Ga2CO (R3m): thickness of a film with (11-20) faces required for a target surface energy

Calculations with MACE-MPA-0 in MACE 0.3.16 determine at which thickness of a film with (11-20) faces the surface energy of Ga2CO (R3m) reaches 0.790 J/m² within 0.007 J/m². The accessible settings are limited to 4.9, 6.6, 8.2 and 9.9 Å.

At 8.2 Å, the first run yields 0.812 J/m². The result is above the target. To find the direction, a second run is made at 4.9 Å, which gives 0.929 J/m². The step was in the wrong direction. A run at 9.9 Å, on the opposite side, gives 0.790 J/m². This is within tolerance of the target, and the search ends.